This search looks for the share of Cl replaced by F at which the ionisation energy of ZrCl2 (single layer) comes to 4.17 eV, within 0.02 eV, using PBEsol in Quantum ESPRESSO 7.5. The available runs cover 0, 33.3, 66.7 and 100 % and no other settings.

The search begins at 33.3 %, with a result of 4.05 eV. To find the direction after a result below the target, we run at 0 % and obtain 3.97 eV.

Reversing the direction, we try 66.7 % and get 4.18 eV. This value falls within the tolerance, and the search concludes.